This section asks which pressure gives NiRu2SiGe2 (P3m1) a lattice parameter a of 4.103 Å, within 0.003 Å, and answers it with PET-OMAD-S calculations in UPET 0.3.1. Calculations can be done at 0, 3, 6, 9 and 12 GPa and at no other setting.

The first run, at 0 GPa, gives 4.156 Å. It is known that pressure usually shortens the lattice parameters. With the current value too high, the search continues at 6 GPa, which yields 4.121 Å. A straight line through the two latest results crosses the target near 9.1 GPa. The closest available setting is 9 GPa, and it yields 4.104 Å. With this value the target of 4.103 Å is met, and no further run is needed.